Selection of a crystal from crystals of two elements by its lattice thermal conductivity at 300 K

A crystal with a lattice thermal conductivity at 300 K of 142 W/(m K), to within 5 W/(m K), is to be found among 15 crystals of two elements. Each candidate is calculated in turn with PBEsol in Quantum ESPRESSO. Listed below, for each candidate, is the transverse speed of sound as obtained in earlier calculations.

| candidate | structure | transverse speed of sound (km/s) |
|---|---|---|
| Na2Se | antifluorite | 2.39 |
| SrSe | rock salt | 2.51 |
| CaSe | rock salt | 2.99 |
| K2O | antifluorite | 2.42 |
| BaTe | rock salt | 1.85 |
| MgSe | NiAs type | 2.89 |
| Sr2Si | antifluorite | 2.40 |
| SrO | rock salt | 3.42 |
| AlN | zinc blende | 6.08 |
| Li2Se | antifluorite | 3.03 |
| La2Se3 | P-3m1 | 1.66 |
| ZnF2 | rutile | 2.67 |
| MgTe | wurtzite | 1.72 |
| AlAs | wurtzite | 3.22 |
| GeC | R-3m | 4.82 |

Earlier results for crystals of two elements show that those with a higher transverse speed of sound mostly have a higher lattice thermal conductivity at 300 K. This was used to guide the choice of candidates.

For the first candidate, CaSe, a value of 15 W/(m K) is found. Since the value is too low, a candidate with a higher transverse speed of sound is chosen. GeC (4.82 km/s) gives 140 W/(m K). The target of 142 W/(m K) is matched within the tolerance by this crystal, and the search was closed after two runs.